### Finding the right pressure for a chosen lattice parameter a in In4Sb3As (P-4m2)

At which pressure does the lattice parameter a of In4Sb3As (P-4m2) reach 4.577 Å, to within 0.007 Å? Calculations with PBE in VASP 6.6.1 can answer that. Runs are possible at 0, 1, 2 and 3 GPa, and at no other settings.

To begin with, a calculation at 0 GPa yields 4.630 Å. The result so far is too high, and physics points the way: pressure usually shortens the lattice parameters. Moving accordingly to 2 GPa gives 4.562 Å. With the target somewhere between the runs at 0 GPa and 2 GPa, a calculation at 1 GPa follows and yields 4.595 Å. The two neighbouring settings 1 GPa and 2 GPa straddle the target of 4.577 Å, but neither result is close enough to count. The smaller miss belongs to 2 GPa, with 4.562 Å. Joining the two results with a straight line puts the target at about 1.5 GPa.

The table below lists every run described above, in the order in which it was made.

| pressure (GPa) | a (Å) |
|---|---|
| 0 | 4.630 |
| 2 | 4.562 |
| 1 | 4.595 |